### Candidates from crystals of space group I4/mmm with a prescribed volume per atom

This section describes a search among 14 crystals of space group I4/mmm for a volume per atom of 13.0 Å³ (tolerance 0.7 Å³). Candidates were calculated sequentially with revPBE in SIESTA 5.4.2. For all candidates, the mean atomic mass is available beforehand, as listed below.

```
candidate  mean atomic mass (u)
HfCo2Si2                     71
ScAu2                       146
HfNi2Si2                     70
In3Sn                       116
LaAl4                        49
BaRu2As2                     98
Sc4AlN5                      28
Ti2W3                       129
TiH2                         17
Sn                          119
Sr3V2O7                      40
Hg                          201
LaCo2Ge2                     80
W3Mo2                       149
```

Previous results for crystals of space group I4/mmm show a general tendency for the volume per atom to be larger when the mean atomic mass is higher, and candidates were chosen with this in mind. Starting with ScAu2, the calculated volume per atom is 18.9 Å³. As the result exceeds the target, we turned to BaRu2As2, whose mean atomic mass is lower (98 u). The calculated value is 22.4 Å³. That BaRu2As2 lies further from the target than expected shows that the mean atomic mass is not all that matters. Being above the target, this result points to a lower mean atomic mass. TiH2, with 17 u, was therefore calculated next and gives 7.3 Å³. A straight line through the last two results puts the target at a mean atomic mass of about 48 u. Of the remaining candidates, LaAl4 comes closest (49 u), and it gives 21.5 Å³. Joining the last two points by a straight line suggests a mean atomic mass of roughly 30 u. We therefore calculated Sc4AlN5 (28 u), the closest of those left, obtaining 11.2 Å³. From the last two results, a linear estimate gives a mean atomic mass of approximately 32 u. Among the candidates not yet calculated, Sr3V2O7 (40 u) is nearest, and its value is 12.9 Å³. At 12.9 Å³, Sr3V2O7 fulfils the target of 13.0 Å³, and the search ends after six runs.